Calculations with PBEsol+DMFT, performed in w2dynamics for one candidate at a time, are used to find which of 13 crystals of two elements has a maximum instantaneous d-shell moment of 1.849 μB to within 0.060 μB. Prior to these calculations, all structures were relaxed with PBEsol. The DMFT results are for the paramagnetic state at 600 K.

Earlier calculations provide the maximum lasting d-shell moment for every candidate, as given in the following table.

| candidate | structure | max. lasting moment of a d shell (μB) |
|---|---|---|
| Mn5B2 | C2/c | 0.86 |
| FePd3 | P4/mmm | 2.97 |
| Mn3N | P-6m2 | 0.33 |
| FeCo | WC type | 0.66 |
| IrMo | Pmma | 0.10 |
| VS2 | rutile | 0.40 |
| NbV3 | P4/mmm | 0.42 |
| Mn3Pt | P-4m2 | 2.94 |
| VAu4 | C2/m | 2.63 |
| Co8Pt | I4/mmm | 0.75 |
| CoPd | R-3m | 1.85 |
| Co3P4 | Immm | 0.16 |
| Mn3Ge | Pm-3n | 1.04 |

Among crystals of two elements, a larger maximum lasting d-shell moment has in earlier results mostly gone with a larger maximum instantaneous d-shell moment, and the selection is guided accordingly.

The search begins with NbV3, which gives 1.957 μB. The value is above the target. A smaller maximum lasting d-shell moment is therefore sought, and Co3P4 (0.16 μB) is calculated next, giving 1.378 μB. According to a linear estimate based on the last two results, the target corresponds to a maximum lasting d-shell moment of about 0.37 μB. VS2, at 0.40 μB, is the closest candidate remaining and gives 1.828 μB. For VS2 the result is 1.828 μB, sufficiently close to 1.849 μB, and the search concludes after three runs.